The pressure at which Fe5Co2Ni2Pd (P4/mmm) has the wanted mean nearest-neighbour distance

Which pressure puts the mean nearest-neighbour distance of Fe5Co2Ni2Pd (P4/mmm) at 2.4676 Å, within 0.0010 Å? Calculations with PBE in GPAW settle it. Runs are only available at 0, 2, 4 and 6 GPa.

I started at 0 GPa and got 2.4852 Å. So far the result is too high. Because pressure usually brings the atoms closer together, the setting moves to 4 GPa, which gives 2.4682 Å. That is close enough, so the search stops after two runs.